Using PET-OMAD-S in UPET, the pressure was adjusted from run to run to bring the Young's modulus of Nb (bcc) to 72 GPa, within 1 GPa. The available settings are limited to 0, 2, 4, 6 and 8 GPa.

A first calculation at 0 GPa returns 63 GPa. An undershoot at the very first run, which used the outermost setting, leaves a single direction open. Moving one step in that direction, to 2 GPa, gives 66 GPa.

A straight line through the last two runs reaches the target at about 6.0 GPa. The nearest available setting is 6 GPa, which gives 72 GPa. As this is close enough to the target of 72 GPa, no further runs were needed.